**Searching among crystals that contain indium for a crystal with a target minimum direct gap**

This experiment searches 14 crystals that contain indium for a minimum direct gap of 2.02 eV, allowing 0.06 eV either way. Each candidate is calculated separately with LDA, using PySCF. Structural relaxation was not part of these runs. It had been done before, with PBEsol. Known values of the mean atomic mass for the candidates are as follows.

\begin{tabular}{lrr}
\hline
candidate & structure & mean atomic mass (u) \\
\hline
AlInP2 & P-4m2 & 51 \\
AlIn4P5 & R3m & 64 \\
GaInCu2O4 & P-3m1 & 47 \\
Al2InSb3 & P3m1 & 89 \\
ScInN2 & P4/mmm & 47 \\
InP & zinc blende & 73 \\
Al2GaIn3P6 & P3m1 & 54 \\
Al2In3P5 & R3m & 55 \\
Al2InAsP2 & Imm2 & 51 \\
Al3InN4 & Pm-3m & 31 \\
K4TaInCl12 & R-3m & 49 \\
Al2InAsP2 & I-4m2 & 51 \\
Sc2InN3 & P-3m1 & 41 \\
Al2InAs3 & P3m1 & 66 \\
\hline
\end{tabular}

A guide for the search comes from earlier results for crystals that contain indium. Within this group, a higher mean atomic mass mostly goes with a smaller minimum direct gap.

Candidate 1 is InP, giving 0.41 eV.

Since the value is too low, the next crystal should have a lower mean atomic mass. The choice is Sc2InN3, at 41 u, and it yields 2.01 eV.

This crystal is the one that was looked for, so the search ends here.